The in-plane stress of SiC (R3m) as a function of biaxial strain in the (0001) plane

At which biaxial strain in the (0001) plane does the in-plane stress of SiC (R3m) reach −11.4 GPa, within 1.0 GPa? Calculations with r2SCAN in the unnamed code are used to answer this. Calculations are available at -1.6, -0.8, +0.8 and +1.6 % and at no other settings.

At +1.6 %, the starting point, the result is 9.3 GPa. The value so far is too high. Since more stretching needs more tensile stress, the next setting is +0.8 %, which gives 4.8 GPa. A linear estimate from the last two results puts the target near −2.08 %. The closest setting that can be used is −1.6 %, where the result is −10.7 GPa. The target of −11.4 GPa is thereby met within the tolerance, after three runs in all.